The task is to find the biaxial strain in the (111) plane at which the mean nearest-neighbour distance of GdBi (rock salt) reaches 3.1395 Å, to within 0.0020 Å. Calculations with PBEsol in VASP 6.6.1 are used to answer it. Only the settings -1.6, -0.8, 0, +0.8 and +1.6 % are available for calculation.

A first calculation at +0.8 % yields 3.1551 Å. With the current result too high, the search moves to -0.8 %, because stretching a crystal usually moves its atoms apart. The new value is 3.1391 Å. This is within tolerance of the target, so the search ends after two runs.